The aim is to find the biaxial strain in the (110) plane at which the Sommerfeld coefficient of CoPt3 (Cu3Au type) equals 19.800 mJ/(K²·mol of atoms) to within 0.100 mJ/(K²·mol of atoms). Calculations were performed with PBEsol+DMFT in w2dynamics. The structures used in these calculations had previously been relaxed with PBEsol. The DMFT results are for the paramagnetic state at 600 K. The computed settings are restricted to -1, 0, +1 and +2 %.

A first run was made at 0 %. It gives 18.677 mJ/(K²·mol of atoms). Since the result falls short of the target and one run does not indicate the direction, a second calculation was made at -1 %. It yields 17.309 mJ/(K²·mol of atoms).

From a straight line through the previous two runs, the target is expected at about +0.8 %. The next run was therefore made at +1 % and gives 19.792 mJ/(K²·mol of atoms). The deviation from the target of 19.800 mJ/(K²·mol of atoms) is within the tolerance, and the search ends after three runs.